At what biaxial strain in the (10-10) plane does the volume per atom of InAlN2 (P3m1) come to 12.999 Å³, within 0.030 Å³? To answer this, we carried out PBEsol calculations with VASP. Runs could be performed only at -2, -1, 0, +1 and +2 %.

The first run, at 0 %, gives 12.903 Å³. At this point the value is too low. It is known that stretching a crystal usually gives it more volume. Following this, we chose +2 %, which gives 13.224 Å³. A straight line through the last two runs reaches the target at about +0.6 %. The nearest available setting is +1 %, which gives 13.062 Å³. Settings 0 % and +1 % are adjacent, and their results enclose the target of 12.999 Å³. Neither is close enough, however. The best available choice is +1 %, which gives 13.062 Å³. Drawing a straight line between the two results, one would expect the target near +0.6 %.

The table below lists all runs described above, in the order in which they were carried out.

| strain (%) | volume per atom (Å³) |
|---|---|
| 0 | 12.903 |
| 2 | 13.224 |
| 1 | 13.062 |